Calculations with r2SCAN in the unnamed code serve to find the thickness of a film with (11-20) faces that brings the ionisation energy of NaLaSeO (R3m) to 4.830 eV, to within 0.050 eV. The calculations rest on structures relaxed earlier with PBE. Calculations are available only at 4, 8, 12 and 16 Å, so the answer must be chosen from these settings.

In the first run, at 16 Å, the value obtained is 4.077 eV.

A value below the target at the extreme first setting leaves only the settings on one side. Of these, 8 Å comes next and yields 4.826 eV. With this result inside the tolerance, the search stops.